One candidate at a time, optB88-vdW runs in CP2K 2026.2 look for a crystal among 10 crystals that contain lanthanum with a maximum zone-centre phonon frequency without LO shift of 405.5 cm⁻¹, within 10.0 cm⁻¹. Each candidate's volume per atom, taken from earlier calculations:

| candidate | structure | volume per atom (Å³) |
|---|---|---|
| LaTlTe2 | R-3m | 38.658 |
| LaH2 | fluorite | 15.034 |
| La3InN | Pm-3m | 27.601 |
| LaAs | rock salt | 29.926 |
| LaTlS2 | R-3m | 29.554 |
| LaBi | rock salt | 37.238 |
| LaAg | CsCl type | 28.304 |
| CaLa2Ti | P-3m1 | 33.051 |
| CaLa2Sc | P-3m1 | 35.188 |
| La2WS6 | R-3 | 22.339 |

Earlier results for crystals that contain lanthanum show that a larger volume per atom mostly goes with a lower maximum zone-centre phonon frequency without LO shift, which guides the choice.

The first candidate, LaTlS2, gives 240.3 cm⁻¹.

The result is too low. Next comes La3InN, whose volume per atom is smaller (27.601 Å³). It gives 266.1 cm⁻¹.

From the last two results, a straight line points to a volume per atom near 17.049 Å³. LaH2 is nearest among those left, with 15.034 Å³, and gives 965.6 cm⁻¹.

Linear estimate: a volume per atom of about 25.097 Å³. Nearest remaining candidate La2WS6 (22.339 Å³), result 400.0 cm⁻¹.

This crystal fits the target, so the search stops here.